### Picking from crystals of space group C2/m the crystal closest to a target transverse speed of sound

We look among 10 crystals of space group C2/m for one whose transverse speed of sound is 2.77 km/s, to within 0.06 km/s. Each candidate is calculated separately with PBE in CP2K. Known volumes per atom of the candidates, from earlier calculations:

```
candidate  volume per atom (Å³)
HfNbO4                    14.04
Ge3Pb                     28.66
Rb4PdPtC4                 27.47
Pb6SeS5                   28.00
KYC4                      18.30
Sr2ScTaO6                 13.39
Hf4ZnPt                   19.71
K2LaAlTe4                 35.94
SiGe2                     22.67
K2LaScTe4                 36.54
```

The choice is guided by earlier results for crystals of space group C2/m, in which a larger volume per atom mostly meant a lower transverse speed of sound.

The first run, for K2LaScTe4, gives 1.94 km/s.

Too low. So next a crystal with a smaller volume per atom: Rb4PdPtC4, whose volume per atom is 27.47 Å³. It gives 1.88 km/s.

Rb4PdPtC4 moves us away from the target instead of toward it. The volume per atom alone does not settle it. We go on searching. Since that is too low, we pick a crystal with a smaller volume per atom, namely KYC4 at 18.30 Å³. It gives 2.69 km/s.

The result is below the target, so we move to a smaller volume per atom. HfNbO4 has 14.04 Å³ and gives 2.79 km/s.

This crystal meets the condition, and the search ends here.